The question is at which biaxial strain in the (0001) plane the mean nearest-neighbour distance of MoS2 (P6_3/mmc) reaches 2.3956 Å, within 0.0005 Å. I answer it with PBE+D3(BJ) calculations in VASP. The settings open to me are -0.5, 0, +0.5 and +1 %. Nothing in between can be run.

At 0 % the result is 2.3987 Å. Status: the value is too high. From physics, stretching a crystal usually moves its atoms apart. I therefore ran -0.5 % next, which returned 2.3953 Å. This value is acceptable, and I stopped the search.